# Setting the maximum zone-centre phonon frequency without LO shift of Al3AsP2 (P3m1) by varying the strain along [0001] under uniaxial stress

Using PBE in the unnamed code, we search for the strain along [0001] under uniaxial stress at which the maximum zone-centre phonon frequency without LO shift of Al3AsP2 (P3m1) equals 427 cm⁻¹, give or take 1 cm⁻¹. Since calculations could be done at -3.6, -2.4, -1.2 and 0 % only, the question must be answered among these values.

Starting at −2.4 %, we find 439 cm⁻¹. Too high so far. Since one run alone does not show which way to go, a second one follows at −1.2 %, yielding 433 cm⁻¹. Fitting a straight line to the last two runs puts the target at about 0.0 %. We take 0 %, as close as we can get, and find 427 cm⁻¹. Since this is within the tolerance of the target value, the search is complete after three runs.